This search looks among 13 crystals that contain gallium for one with a formation energy of -0.21 eV/atom, within 0.04 eV/atom. Candidates are calculated one by one with PBE+D3 in CP2K. The mean atomic mass is known for all candidates. It is listed below.

```
candidate,structure,mean atomic mass (u)
Ga4In2As5N,Cm,75
GaIn3N4,P-43m,59
AlGaIn2O6,Cm,42
GaInAsP,P3m1,73
AlGaSbAs,Pmm2,73
Al5GaAsPN4,P3,31
GaTe,P6_3/mmc,99
AlGa6InAs6P2,Cm,67
GaAlN2,P3m1,31
GaInO2,R3m,54
Ga3InP4,Amm2,56
AlGaInN3,P3m1,42
Ga2SeS,P-6m2,63
```

Earlier results for crystals that contain gallium show a trend. Those with a higher mean atomic mass mostly have a higher formation energy. We use this to guide the choice.

For Ga2SeS, the first candidate, the calculated formation energy is -0.70 eV/atom. The result is below the target. The next choice is Ga4In2As5N, with a higher mean atomic mass of 75 u. It gives -0.19 eV/atom. This matches the target of -0.21 eV/atom. The search stops with this crystal.